Calculations with VASP 6.6.1 at the TPSS level were carried out candidate by candidate to find which of 10 crystals of space group Pm has a volume per atom of 33.5 Å³ within 0.6 Å³.

The mean atomic mass of each candidate, which was already known, is listed in the following table.

| candidate | mean atomic mass (u) |
|---|---|
| Al4GaInN6 | 31.38 |
| Al5InN6 | 27.81 |
| AlGaIn2N4 | 47.80 |
| Mg3CdSe2S2 | 50.92 |
| NiPd3Si2Ge2 | 72.42 |
| Bi2Sb2Te5Se | 137.85 |
| Ga4As3P | 66.83 |
| Hf2TiPb3O9 | 78.03 |
| Al4As3P | 45.46 |
| HfTiSiGe | 81.77 |

Earlier results for crystals of space group Pm show that those with a higher mean atomic mass mostly have a larger volume per atom. This guides the choice among the candidates.

The search starts with AlGaIn2N4, which yields a volume per atom of 13.4 Å³.

The value lies below the target, and the next candidate, Bi2Sb2Te5Se, has a higher mean atomic mass of 137.85 u. It yields 33.8 Å³.

The search therefore ends with this crystal, which is the one that was sought.